For Mg2ZnO3 (C2/m), the biaxial strain in the (010) plane giving a density of 4.86 g/cm³ (within 0.01 g/cm³) is determined by a series of PET-OMAD-S runs in UPET 0.3.1. Calculations are available for -3, -2, -1 and 0 % only.

At -1 %, the first run yields 4.79 g/cm³. So far the value is too low. -2 % is tried next, since stretching a crystal usually lowers its density. It gives 4.86 g/cm³. The target of 4.86 g/cm³ is met within the tolerance, and the search is stopped.